### Tuning the minimum direct gap of Ca2ZrTiO6 (P4/mmm) by pressure

Runs with mBJ in VASP 6.6.1 determine at which pressure the minimum direct gap of Ca2ZrTiO6 (P4/mmm) comes to 3.565 eV, within 0.006 eV. Geometries come from a prior relaxation with r2SCAN. Runs are possible only at the following settings: 0, 2, 4 and 8 GPa.

The search starts at 0 GPa, with a result of 3.505 eV. The result of the first run, made at an end of the range, is too low. Only settings on one side are left, and 2 GPa comes next, giving 3.536 eV. Taking the last two runs as a straight line, the target falls at about 3.9 GPa. The closest setting available, 4 GPa, yields 3.566 eV. This is within the tolerance. The search is complete after three runs.